**Finding the thickness of a film with (110) faces that gives InAs (zinc blende) its wanted surface energy**

This search targets a surface energy of 0.493 J/m², within 0.001 J/m², for InAs (zinc blende). The variable is the thickness of a film with (110) faces, and PBE calculations in GPAW 26.7.0 supply each value. Only the settings 4.4, 8.8, 13.1 and 17.5 Å enter the calculations, so the answer must come from among them.

The first run, at 4.4 Å, gives 0.400 J/m². The initial run, at the extreme setting, undershoots. Since nothing lies further out, the search continues inward with 13.1 Å, which returns 0.490 J/m².

We continue in the same direction to 17.5 Å, since the last step did not go far enough. It gives 0.493 J/m². This meets the target of 0.493 J/m² within the tolerance, so no further runs are needed.

The following table collects each run in turn, from first to last.

| thickness (Å) | surface energy (J/m²) |
|---|---|
| 4.4 | 0.400 |
| 13.1 | 0.490 |
| 17.5 | 0.493 |